**Searching over thickness of a film with (11-20) faces for a target surface energy in InAlN2 (P3m1)**

For InAlN2 (P3m1) I wanted the thickness of a film with (11-20) faces at which the surface energy reaches 1.280 J/m², within 0.010 J/m². I searched for it with PBE calculations in GPAW 26.7.0. Runs can be done at 5, 6.7, 8.3 and 10 Å and at no other setting.

I began with a run at 6.7 Å and got 1.332 J/m². The value is too high, and one run alone does not show the direction. A second run at 8.3 Å gave 1.321 J/m². That moved toward the target without reaching it. I continued to 10 Å and got 1.286 J/m². Since this lies within the tolerance, no further runs were needed. The search took three runs in total.